Tuning the density of TaNb2 (Fmmm) through the biaxial strain in the (001) plane

Which biaxial strain in the (001) plane puts the density of TaNb2 (Fmmm) at 11.268 g/cm³, allowing 0.010 g/cm³ either way? Runs with PBE in Quantum ESPRESSO 7.5 provide the answer. Runs were possible at a fixed set of values, namely -2.4, -1.6, -0.8 and 0 %.

We start at 0 %. The result is 11.142 g/cm³. So far the value is too low. Physics tells us that stretching a crystal usually lowers its density. That points the search toward -1.6 %. The run there gives 11.274 g/cm³. With 11.274 g/cm³ at -1.6 %, the target of 11.268 g/cm³ is met. Two runs were needed in all. An exact 11.268 g/cm³ would lie at about -1.527 %, if we interpolate between the runs.